The aim is to identify which of 12 films that contain zinc has an ionisation energy of 6.719 eV, to within 0.090 eV. The ionisation energy is calculated with PBEsol in GPAW, one candidate at a time. The following table lists the mean nearest-neighbour distance of the candidates, taken from earlier calculations.

| candidate | crystal structure | film | mean nearest-neighbour distance (Å) |
|---|---|---|---|
| MgZnSe2(10-10) | P6_3mc | 7.1 Å | 2.4107 |
| ZnSe(10-10) | wurtzite | 3.5 Å | 2.3672 |
| Zn2TeS(10-10) | – | 7 Å, S at the surface | 2.3586 |
| ZnCd3Te4(010) | Cm | 4.5 Å | 2.6461 |
| ZnP2(001) | P4_32_12 | 13.8 Å | 2.2254 |
| Zn2TeSe(11-20) | R3m | 4.1 Å | 2.4210 |
| NaZnAs(100) | P4/nmm | 6.2 Å | 2.6386 |
| ZnSnO3(0001) | R-3 | 4.7 Å | 1.9253 |
| ZnSnSb2(110) | I-42d | 4.5 Å | 2.6498 |
| CsKZn2P2(11-20) | – | 8 Å, Cs at the surface | 2.5663 |
| ZnCdNCl(11-20) | R3m | 5.2 Å | 2.0594 |
| ZnHgSeS(11-20) | R3m | 4.1 Å | 2.3414 |

Among films that contain zinc, a larger mean nearest-neighbour distance has generally been found to accompany a lower ionisation energy in earlier results. The selection of candidates is guided accordingly.

The first candidate is MgZnSe2(10-10), with an ionisation energy of 5.913 eV.

To raise the result, a candidate with a smaller mean nearest-neighbour distance is selected, namely ZnP2(001) (2.2254 Å). It yields 5.042 eV.

Against the expected tendency, ZnP2(001) takes the value further from the target. Evidently, the mean nearest-neighbour distance does not determine the outcome on its own. Since the result falls short of the target, the next candidate is chosen with a smaller mean nearest-neighbour distance. This is ZnSnO3(0001), with a mean nearest-neighbour distance of 1.9253 Å, and its calculation yields 6.767 eV.

The deviation from the target lies within the tolerance. This crystal is accordingly the one sought, found after three runs.